A screen of crystals of the CsCl type for a given density

Target: a density of 4.01 g/cm³ ± 0.30 g/cm³, sought among 11 crystals of the CsCl type. Each candidate is a separate PBE calculation in the unnamed code.

For reference, the mean atomic mass of every candidate is given below.

| candidate | mean atomic mass (u) |
|---|---|
| BN | 12 |
| SrOs | 139 |
| KBr | 60 |
| NiSb | 90 |
| CuPd | 85 |
| KCl | 37 |
| KI | 83 |
| YBe | 49 |
| AlP | 29 |
| KF | 29 |
| CrI | 89 |

Earlier work on crystals of the CsCl type suggests that their mean atomic masses and densities mostly rise together, a higher mean atomic mass going with a higher density. That guided the selection here.

A first calculation for NiSb returns 8.62 g/cm³.

To bring the value down, a candidate with a lower mean atomic mass is needed. AlP, whose mean atomic mass is 29 u, gives 3.17 g/cm³.

On a linear estimate the target corresponds to a mean atomic mass of about 38 u. Among those left, KCl lies closest with 37 u. Its result is 2.19 g/cm³.

The rule of thumb fails for KCl: its result is further from the target than before. Mean atomic mass therefore cannot be the only factor, and the search continues. With the result too low, the next choice is YBe, which has a higher mean atomic mass (49 u). The calculation gives 4.07 g/cm³.

That matches 4.01 g/cm³ closely enough, so the search stops after four runs.